## Finding a crystal with a target elastic constant C11 among crystals that contain indium

The aim is to find which of 10 crystals that contain indium has an elastic constant C11 of 391.39 GPa within 8.00 GPa. Calculations with PET-MAD-S 1.6 in UPET treat the candidates one after the other. Earlier calculations give the following values of mean nearest-neighbour distance for the candidates.

```
candidate           mean nearest-neighbour distance (Å)
InBiN2 (P4/mmm)                                   2.449
La2InAu2Ge (P3m1)                                 2.872
GaInSb2 (P-4m2)                                   2.717
GaInBiAs (R3m)                                    2.577
InAlN2 (P3m1)                                     1.951
NbInSi2O8 (I-4m2)                                 1.704
In3AsP2 (I4/mmm)                                  2.740
InPt3 (Cu3Au type)                                2.839
Al3In2SbAs4 (R3m)                                 2.507
InTe (rock salt)                                  3.118
```

The choice of candidates follows a trend seen in earlier results for crystals that contain indium. In these, a larger mean nearest-neighbour distance usually comes with a lower elastic constant C11.

1. The first candidate is La2InAu2Ge, whose elastic constant C11 comes out at 115.47 GPa.
2. This is too low, so we turn to a crystal with a smaller mean nearest-neighbour distance: NbInSi2O8, with a mean nearest-neighbour distance of 1.704 Å, gives 392.11 GPa.

With this result inside the tolerance, the search identifies this crystal and concludes after two runs.